**Searching crystals of space group P-3m1 for a wanted density of states near the Fermi level**

I am searching 11 crystals of space group P-3m1 for a density of states near the Fermi level of 0.336 states/eV per atom, within 0.030 states/eV per atom, calculating one candidate at a time with LDA in FLEUR MaX-R8.1. The structures are not relaxed at this level. I took them from an rVV10 relaxation done beforehand. Candidates with their mean atomic mass, known in advance:

<table>
<tr><th>candidate</th><th>mean atomic mass (u)</th></tr>
<tr><td>ReSnSe2S2</td><td>88</td></tr>
<tr><td>TaSnSe2S2</td><td>87</td></tr>
<tr><td>ReTeSe</td><td>131</td></tr>
<tr><td>Ba2Bi2Te5</td><td>148</td></tr>
<tr><td>V2Ge2Te5</td><td>98</td></tr>
<tr><td>Ga2CoS4</td><td>47</td></tr>
<tr><td>MnGa2S4</td><td>46</td></tr>
<tr><td>VSnS4</td><td>50</td></tr>
<tr><td>NbSn2S6</td><td>58</td></tr>
<tr><td>Ga2CuS4</td><td>47</td></tr>
<tr><td>Ga2Ge2Te5</td><td>103</td></tr>
</table>

Among crystals of space group P-3m1, a higher mean atomic mass has mostly gone with a higher density of states near the Fermi level in earlier results, so I let that guide the choice. Candidate 1 is ReTeSe. Result: 1.127 states/eV per atom. Too high. I moved to Ga2CoS4, whose mean atomic mass is lower (47 u), and got 0.258 states/eV per atom. Linear estimate: mean atomic mass about 55 u. Nearest remaining: NbSn2S6, 58 u. Result: 0.294 states/eV per atom. Below target. Next candidate: ReSnSe2S2, mean atomic mass 88 u, which is higher. It gives 0.733 states/eV per atom. That is too high, so next is a crystal with a lower mean atomic mass: TaSnSe2S2, at 87 u. It gives 0.396 states/eV per atom. The search turns up nothing further. What I have so far, together with the rule behind the search, places the wanted mean atomic mass between 58 u and 87 u. I have no untried candidate in that range. My closest result remains 0.294 states/eV per atom, for NbSn2S6.